### A search of crystals of space group Pmm2 for a specified mean nearest-neighbour distance

We sought, among 11 crystals of space group Pmm2, a crystal with a mean nearest-neighbour distance of 2.61 Å to within 0.02 Å. Candidates were calculated one after another with rev-vdW-DF2 using CP2K 2026.2.

The following table gives the known mean atomic mass of each candidate.

```
candidate   mean atomic mass (u)
HfTiMo2Si4                 66.32
ZnSnAsP                    72.50
TiSiC2                     24.99
TaNbP2                     83.95
ZnCdTeSe                   96.09
ReWMo2S8                   68.20
Al3InAsP3                  45.45
Ag6SnSb                   110.96
Al4Bi2SbP                  84.83
V2ReWS8                    60.70
TaWCN                      97.70
```

The choice of candidates was guided by earlier results for crystals of space group Pmm2, in which a higher mean atomic mass mostly goes with a larger mean nearest-neighbour distance. We began with TiSiC2, for which the mean nearest-neighbour distance is 1.79 Å. With the value below the target, the search moved to ZnCdTeSe, a crystal with a higher mean atomic mass (96.09 u), which gives 2.60 Å. As this value matches the target within the tolerance, the search ends with this crystal, after two runs in total.